Among 12 crystals of space group Cm that contain nitrogen, which one has a Young's modulus of 146.5 GPa, within 10.0 GPa? Calculations with PBEsol in VASP 6.6.1 check one candidate at a time. Each candidate has a known formation energy from earlier calculations. See the table.

| candidate | formation energy (eV/atom) |
|---|---|
| AsP2N5 | -0.0852 |
| Al2GaP2N | -0.6154 |
| Al3InN4 | -1.0739 |
| ScAl3N4 | -1.5079 |
| Sc5AlN6 | -1.8100 |
| CuAg2Se2C3SN3 | 0.3053 |
| YSc4InN6 | -1.6409 |
| GaIn3N4 | -0.1358 |
| Sc3AlInN5 | -1.4129 |
| YScIn2N4 | -0.8910 |
| In4N3Cl3 | -0.1660 |
| ScGaN2 | -1.0905 |

Among crystals of space group Cm that contain nitrogen, earlier results link formation energy and Young's modulus. A higher formation energy mostly means a lower Young's modulus. We pick candidates on that basis. We begin with ScAl3N4 and get 211.5 GPa. This is too high, so we need a higher formation energy. Al3InN4 has -1.0739 eV/atom. Its result is 241.6 GPa. The result for Al3InN4 moved away from the target. This goes against the rule of thumb. So the formation energy is not all that counts. The search goes on. Since the result is too high, Al2GaP2N is taken next, with its higher formation energy of -0.6154 eV/atom. It gives 151.6 GPa. This is the crystal we were looking for.